Which of 13 films that contain hafnium has a minimum direct gap of 3.998 eV, within 0.100 eV? The minimum direct gap is calculated with PBEsol in Quantum ESPRESSO, one candidate at a time. The mean nearest-neighbour distance of every candidate has been calculated before. These values appear in the table.

```
candidate	crystal structure	film	mean nearest-neighbour distance (Å)
Hf3Ge2O10(001)	–	8 Å, Ge at the surface	1.889
Hf4P4C(100)	I4/mmm	9.1 Å	2.387
ZrHfO4(010)	Pc	10.1 Å	2.053
Sc2HfGeO7(010)	Cm	13.2 Å	1.879
Sr2HfTiO6(100)	I4/m	8.4 Å	2.038
HfSO(001)	P2_13	8.4 Å	2.143
Y2HfSiO7(010)	Cm	4.6 Å	1.848
Hf3S2O4(001)	–	8 Å, S at the surface	2.123
HfO2(100)	P4_2/nmc	3.6 Å	1.981
Hf2AgN3(11-20)	R-3m	8.2 Å	2.058
Zr2Hf3O10(001)	–	8 Å, Zr at the surface	2.001
BaHfAg2O4(010)	C2/m	5.1 Å	2.064
Li2HfO3(010)	C2/c	13.4 Å	1.990
```

Earlier work on films that contain hafnium links mean nearest-neighbour distance to minimum direct gap. A larger mean nearest-neighbour distance mostly comes with a smaller minimum direct gap. The choice of candidates follows this.

The search begins with HfSO(001). The result is 2.376 eV. Too low. Next comes HfO2(100), whose mean nearest-neighbour distance is smaller at 1.981 Å. Its result is 3.972 eV. This crystal is the one we were looking for. The search ends after two runs.